# Selection of films with (11-20) faces by surface energy

This entry searches 13 films with (11-20) faces for a surface energy of 1.6 J/m², within 0.1 J/m². Each candidate is calculated in turn with PET-OMat-S+D3(BJ) in UPET. Below is the mean nearest-neighbour distance for every candidate. These values were calculated earlier.

```
candidate,crystal structure,film,mean nearest-neighbour distance (Å)
AlTlAsP(11-20),P3m1,10.3 Å,2.4552
InSb(11-20),wurtzite,4.6 Å,2.8197
ZrHfNi2Sn2(11-20),R3m,8.7 Å,2.5482
K5BrCl4(11-20),R-3m,4.6 Å,3.0163
GaAlN2(11-20),P3m1,9.5 Å,1.8682
ZnBe3Te2S2(11-20),R3m,7.7 Å,2.1983
InAgAsI(11-20),R3m,4.3 Å,2.6037
GaInN2(11-20),R3m,5.1 Å,1.9437
RbKCl2(11-20),R-3m,11.3 Å,3.1279
Ca2IN(11-20),R-3m,5.6 Å,2.5351
Al2Ga2InSb5(11-20),R3m,6.6 Å,2.6856
ZnHg2SeS2(11-20),P3m1,4.2 Å,2.4103
GaInSb2(11-20),R3m,6.7 Å,2.7128
```

Among films with (11-20) faces, those with a larger mean nearest-neighbour distance mostly have a lower surface energy. The search uses this as a guide.

Starting with K5BrCl4(11-20) gives 0.3 J/m². Too low. ZnHg2SeS2(11-20) is chosen next for its smaller mean nearest-neighbour distance of 2.4103 Å. The result is 0.3 J/m². The value falls short. Moving to a smaller mean nearest-neighbour distance, the next candidate is GaAlN2(11-20) (1.8682 Å). It gives 2.4 J/m². A straight line through the last two results puts the target at a mean nearest-neighbour distance of about 2.0747 Å. Of the candidates left, ZnBe3Te2S2(11-20) comes nearest, with 2.1983 Å. It gives 0.6 J/m². A linear estimate from the last two results gives a mean nearest-neighbour distance of about 2.0149 Å. The closest remaining candidate is GaInN2(11-20), at 1.9437 Å. The result is 1.7 J/m². The search ends with this crystal, after five runs. Its result is within the tolerance.